Target: a formation energy of -2.14 eV/atom (within 0.08 eV/atom) among 10 crystals that contain silver. Candidates are calculated one at a time with PBEsol using GPAW 26.7.0.

Candidates listed with their known mean atomic mass:

```json
[
  {"candidate": "AgAu4Pd (P-6m2)", "mean atomic mass (u)": 167},
  {"candidate": "Ti2Ag5F13 (C2/m)", "mean atomic mass (u)": 44},
  {"candidate": "Cu3AgRu4 (R-3m)", "mean atomic mass (u)": 88},
  {"candidate": "Ag2GeTe3 (Cmc2_1)", "mean atomic mass (u)": 112},
  {"candidate": "Rb2InAgBr6 (Fm-3m)", "mean atomic mass (u)": 87},
  {"candidate": "TaAgO3 (cubic perovskite)", "mean atomic mass (u)": 67},
  {"candidate": "Cu2AgAu (P3m1)", "mean atomic mass (u)": 108},
  {"candidate": "In3Ag5O4 (C2/m)", "mean atomic mass (u)": 79},
  {"candidate": "YAlAg2H8 (I-4)", "mean atomic mass (u)": 28},
  {"candidate": "Ag4TeSe5 (I4/m)", "mean atomic mass (u)": 95}
]
```

In earlier results for crystals that contain silver, those whose mean atomic mass is higher mostly have a higher formation energy. The selection follows this rule, restricted to crystals that contain silver. First candidate: TaAgO3, giving -1.96 eV/atom. The next candidate, Ti2Ag5F13, has a lower mean atomic mass of 44 u and gives -2.10 eV/atom. This matches the target of -2.14 eV/atom within the tolerance, so the crystal is the one looked for.